# Strain along [010] under uniaxial stress required for a target transverse strain in Ti4CN3 (Cmmm)

Ti4CN3 (Cmmm): the strain along [010] under uniaxial stress is sought at which the transverse strain equals −0.297 % within 0.030 %. Runs use PET-OMAD-S in UPET. The available settings are limited to -1.6, -0.8, +0.8 and +1.6 %.

The search begins at +0.8 %, with a result of −0.148 %.

The result so far is too high, and a crystal that is stretched in one direction usually shrinks across it. This points to +1.6 %, which gives −0.289 %. This is within tolerance. The search ends.